Search over pressure for a prescribed longitudinal speed of sound of PbF2 (fluorite)

The pressure is varied until the longitudinal speed of sound of PbF2 (fluorite) equals 3.958 km/s to within 0.040 km/s. Each run is a calculation with PBEsol in Quantum ESPRESSO 7.5. Runs can be carried out at 0, 5, 10, 15 and 20 GPa only.

At 0 GPa, the starting point, the calculation returns 3.697 km/s. At the extreme setting used first, the computed value is too low. The remaining settings lie on a single side, and 10 GPa is taken next. It gives 4.148 km/s.

Fitting a straight line to the two most recent runs gives an estimate of about 5.8 GPa. The nearest setting that can be used is 5 GPa, where the result is 3.957 km/s. The result matches the target within the tolerance, and the workflow stops after three runs.